We seek the pressure at which the lattice parameter a of Fe2CoNi (Heusler) comes to 5.58 Å, within 0.01 Å. Each run is a calculation with PBEsol in GPAW 26.7.0. Runs are possible at 0, 3, 6 and 12 GPa and at no other setting.

A first calculation at 0 GPa gives 5.62 Å. The current value is too high. Since pressure usually shortens the lattice parameters, the setting should move accordingly. The next run uses 3 GPa. Its value is 5.60 Å.

The last two runs define a straight line. It meets the target at roughly 6.0 GPa, so the next run is at 6 GPa. The value is 5.57 Å. The result falls within the tolerance around the target. The search is complete after three runs.

The following table gathers the runs just described. Their order is the order of execution.

```
pressure (GPa)	a (Å)
0	5.62
3	5.60
6	5.57
```